We're looking through 10 crystals of space group Pmmm that contain copper for a formation energy of -0.2433 eV/atom, with a tolerance of 0.0200 eV/atom. The formation energy of each candidate is calculated with PET-MAD-S 1.6 in UPET as we go. Earlier calculations have the volume per atom for all the candidates, listed below.

| candidate | volume per atom (Å³) |
|---|---|
| Cu3Pt | 12.597 |
| ZnCu2Hg | 14.289 |
| Ta2AlCu | 15.537 |
| ZnGaCuSb2 | 21.207 |
| AlCuAgPt | 14.433 |
| ZnTlCuSb2 | 25.217 |
| Nb2AlCu | 15.593 |
| Sc2Cu3Ru3C2 | 12.983 |
| ZnAlCuSb2 | 21.074 |
| Ti2AlCu | 14.867 |

Because earlier results for crystals of space group Pmmm that contain copper show a larger volume per atom mostly paired with a higher formation energy, the volume per atom guides which candidate to try. Our first calculation is for AlCuAgPt, which comes to -0.3799 eV/atom. Below the target. Next is Nb2AlCu, whose volume per atom is larger at 15.593 Å³, giving -0.1203 eV/atom. A straight line through the last two results puts the target at a volume per atom of about 15.043 Å³. Of the candidates left, Ti2AlCu is nearest, at 14.867 Å³, and gives -0.2459 eV/atom. That matches -0.2433 eV/atom, so the search ends here after three runs.